For Ge5C3 (P-43m), which strain along [001] under uniaxial stress brings the uniaxial stress to -2.57 GPa, within 0.40 GPa? Each trial is a PBE calculation in VASP. The available settings are -2, -1, +1 and +2 %. There are no runs at any other setting.

First run, at -2 %: -3.55 GPa. The value so far is too low. Since more stretching needs more tensile stress, the next setting to try is +1 %, on the side that this points to. It gives 1.82 GPa. A linear estimate from the last two runs gives about -1.5 %. The closest available setting is -1 %, and it gives -1.74 GPa. The search ends without a match. The target of -2.57 GPa falls between the results for -2 % and -1 %, which are neighbours, but both miss the tolerance. -1 % comes closest with -1.74 GPa. Interpolating linearly gives about -1.5 % for the target.

For reference, the runs just described, in the order they were carried out:

\begin{tabular}{lr}
\hline
strain (\%) & uniaxial stress (GPa) \\
\hline
-2 & -3.55 \\
1 & 1.82 \\
-1 & -1.74 \\
\hline
\end{tabular}